The task is to find which of 10 crystals of four elements has an effective electron mass of 0.24 mₑ, within 0.02 mₑ. The effective electron mass is calculated for one candidate at a time, with r2SCAN in VASP.

For each candidate, the band gap is already known from previous calculations. The table collects these values.

```
candidate          band gap (eV)
MgZnCd2Se4 (R3m)             1.5
ZrSnPb2O6 (Fm-3m)            3.0
Sc2Al2InN5 (C2/c)            2.0
ScAl3Ga2N6 (C2/m)            3.4
MgZnHgS3 (P3m1)              1.3
ZnCd2HgS4 (Cm)               1.2
MgZnCdO3 (P2_1/m)            1.6
ZrHf2Ti2O10 (R3m)            2.1
Ba2BiAsO6 (Fm-3m)            2.0
Mg5TeSe3S (Imm2)             2.4
```

For crystals of four elements, earlier results link band gap and effective electron mass. A higher value of one mostly comes with a higher value of the other. The choice of candidates follows this.

The first candidate is ScAl3Ga2N6. Its effective electron mass comes out as 0.67 mₑ. The value is above the target. The next candidate should have a smaller band gap. ZrSnPb2O6 has 3.0 eV, and it gives 0.30 mₑ. The target is lower than this. A smaller band gap is needed. Mg5TeSe3S, with 2.4 eV, yields 0.25 mₑ. This is within the tolerance. This crystal is the one sought.